The question for this entry: which of 10 crystals of space group Pm has a band gap of 2.526 eV, within 0.100 eV? We calculate the band gap with PBEsol+D3(BJ) in GPAW 26.7.0, one candidate at a time. We did not relax the structures again here. They come from an earlier relaxation with r2SCAN.

We have the mean atomic mass for all candidates in hand. Here it is.

| candidate | mean atomic mass (u) |
|---|---|
| ZnCd3Se4 | 90 |
| SiGe5N8 | 36 |
| In4Sb2AsP | 101 |
| Al4Sb2AsP | 57 |
| Si3Ge3N8 | 30 |
| MgZnO2 | 30 |
| BiSb2As5Te6 | 114 |
| Al3GaSb2As2 | 68 |
| Ga4Sb2AsP | 79 |
| Bi3As5Te6 | 126 |

Among crystals of space group Pm, a higher mean atomic mass mostly goes with a smaller band gap, according to earlier results. This tells us where to look first. Our first calculation is for Al4Sb2AsP: 0.389 eV. That is too low, so next we take a crystal with a lower mean atomic mass: Si3Ge3N8, whose mean atomic mass is 30 u. It gives 3.355 eV. A straight line through the last two results puts the target at a mean atomic mass of about 38 u. Of the candidates left, SiGe5N8 comes nearest (36 u), and it gives 2.503 eV. This is close enough to the target of 2.526 eV, and the search ends with this crystal after three runs.